Using Quantum ESPRESSO with PBE, we search for the share of Zn replaced by Co that gives MgZn3Cd2O6 (Cm) a formation energy of −1.026 eV/atom, accepting any result within 0.020 eV/atom of this value. Runs are available at 0, 33.3, 66.7 and 100 % and at no other setting.

Starting at 0 %, we obtain −1.454 eV/atom. The extreme setting used in the first run produced a value that was too low, which leaves only one side of the range open. The run with 33.3 % follows and gives −1.315 eV/atom. Since the previous step was in the right direction but too short, we proceed to 100 %, where the result is −1.040 eV/atom. With this value inside the tolerance, the search is complete after three runs.